## Effect of biaxial strain in the (0001) plane on the volume per atom of SiC (P6_3mc)

Calculations with Tersoff, performed in LAMMPS 22 Jul 2025, are used to determine the biaxial strain in the (0001) plane at which SiC (P6_3mc) attains a volume per atom of 10.322 Å³, within 0.030 Å³. Results may be obtained at -1.2, 0, +1.2 and +2.4 %, but not at intermediate or other settings.

A first calculation at 0 % gives a value of 10.085 Å³. At this stage the result was too low. It is known that stretching a crystal usually gives it more volume. Accordingly, the search moved to +1.2 %, where the calculated value was 10.306 Å³. This satisfies the tolerance. In total the search comprised two runs.